**Finding the thickness of a film with (0001) faces that gives MgO (P6_3/mmc) a target minimum direct gap**

At what thickness of a film with (0001) faces does the minimum direct gap of MgO (P6_3/mmc) come to 3.393 eV, within 0.008 eV? To find out, we ran PBE calculations in GPAW 26.7.0 at several settings. Because runs can only be done at 6.3, 8.5, 10.6 and 12.7 Å, the question has to be settled at one of these settings.

The first run, at 6.3 Å, gives 3.562 eV.

The first run used the setting at the very end of the range, and its result came out too high. That leaves only the settings on one side of it, so the next run used 8.5 Å, which gave 3.493 eV.

The change was in the right direction but not large enough, so the next run at 12.7 Å goes further and gives 3.395 eV.

That is close enough to the target of 3.393 eV, and no further runs are needed.

Below, each run mentioned in the text appears once, in the same order as it was made.

```
thickness (Å)	minimum direct gap (eV)
6.3	3.562
8.5	3.493
12.7	3.395
```